The question is at which strain along [0001] under uniaxial stress the volume per atom of FeCo2MoP2 (P-62m) comes to 11.586 Å³ to within 0.010 Å³. It is answered by calculations with PBE in the unnamed code. The available settings are limited to 0, +1, +2 and +3 %, and each run uses one of these.

An initial run at 0 % returns 11.558 Å³.

The current result is too low. It is known that stretching a crystal usually gives it more volume, so the search moves to +1 %, where the value is 11.609 Å³.

The search ends without a match. Settings 0 % and +1 % are adjacent, and their results bracket the target of 11.586 Å³, yet both fall outside the tolerance. The closest is +1 %, giving 11.609 Å³. Linear interpolation between them places the target at about +0.5 %.